**Step by step: setting the strain normal to the plane of CsW3Cl9 (P-3) with the biaxial strain in the (0001) plane**

For CsW3Cl9 (P-3), we want to find the biaxial strain in the (0001) plane at which the strain normal to the plane comes to −0.437 %, within 0.200 %. We answer this with calculations using PBEsol in VASP. Before we look for an answer, keep in mind that calculations can only be run at a fixed set of settings, namely -1.6, -0.8, +0.8 and +1.6 %.

We begin at +1.6 %. This first run gives −1.004 %.

Let us use what we know from physics. The current value is too low, and a crystal that is stretched in a plane usually gets thinner across it. That points us toward −0.8 %, and the calculation gives 0.656 %.

The last two runs define a straight line, and that line reaches the target near +0.78 %. The closest setting on offer is +0.8 %. It gives −0.519 %.

This is within the tolerance, so we stop. In total the search needed three runs.